Target: a volume per atom of 38.906 Å³ for GeSn2Pb5 (P3m1), within 0.030 Å³. The setting varied is strain along [0001] under uniaxial stress, and each run uses PET-OMat-S in UPET. Only the following settings can be calculated: -1.5, -0.75, 0, +0.75 and +1.5 %.

First run: 39.239 Å³ at 0 %.

Current value: too high. As stretching a crystal usually gives it more volume, the search turns to -1.5 %, which returns 38.927 Å³.

That is close enough to 38.906 Å³, and the search finishes here.